At which biaxial strain in the (10-10) plane does the density of Al2CuAg (P-6m2) reach 6.26 g/cm³, within 0.01 g/cm³? This is answered with PBEsol calculations in the unnamed code. The available settings are limited to 0, +1, +2 and +3 %.

First run, at 0 %: 6.34 g/cm³. Current result: too high. Because stretching a crystal usually lowers its density, the search moves to +2 %. Result: 6.20 g/cm³. By a linear estimate the target lies at about +1.1 %. The next run is at the nearest available setting, +1 %: 6.27 g/cm³. This is within tolerance. The search ends.